Screening crystals that contain strontium by elastic constant C11

The elastic constant C11 of 17 crystals that contain strontium is not yet known. One with 93 GPa, within 6 GPa, is wanted. They are calculated one at a time with PET-MAD-S 1.6 in UPET. Earlier calculations provide the volume per atom of every candidate. The table shows them.

| candidate | structure | volume per atom (Å³) |
|---|---|---|
| Sr2Ag2BiAs | P-6m2 | 27.5 |
| SrMgSi | P-6m2 | 27.9 |
| Na2SrSiS4 | I-42m | 23.4 |
| NaSrSb | P-62m | 31.7 |
| NaSr2SiBr | P4mm | 42.9 |
| SrHfMoO6 | F-43m | 13.9 |
| BaSr4Al9 | R-3m | 25.7 |
| SrLi4Se2Br2 | P4/mmm | 25.7 |
| SrPbF4 | R-3m | 16.8 |
| SrAgN | P4_2/mmc | 19.7 |
| SrAgSeCl | P4/nmm | 24.5 |
| SrAgSi3 | I4mm | 19.7 |
| BaSrF4 | P4/mmm | 18.0 |
| Na2SrPbS4 | I-42m | 26.1 |
| SrSi2 | P4_332 | 23.2 |
| Sr3Bi2O8 | R-3m | 17.0 |
| SrBi3 | Cu3Au type | 32.1 |

In crystals that contain strontium, volume per atom and elastic constant C11 mostly move in opposite directions, according to earlier results. So a larger volume per atom points to a lower elastic constant C11. This guides the choice. SrHfMoO6 goes first and gives 418 GPa. The value is too high. So the next pick is NaSr2SiBr, whose volume per atom is larger, at 42.9 Å³. It gives 53 GPa. The result lies below the target. Next is SrBi3, with a smaller volume per atom of 32.1 Å³. It gives 51 GPa. Against the rule of thumb, SrBi3 moved the result further from the target. The volume per atom alone does not settle it. The search continues. Since the result is too low, the next candidate has a smaller volume per atom. It is SrMgSi, whose volume per atom is 27.9 Å³. The calculation gives 93 GPa. This is the crystal that was sought. The search ends.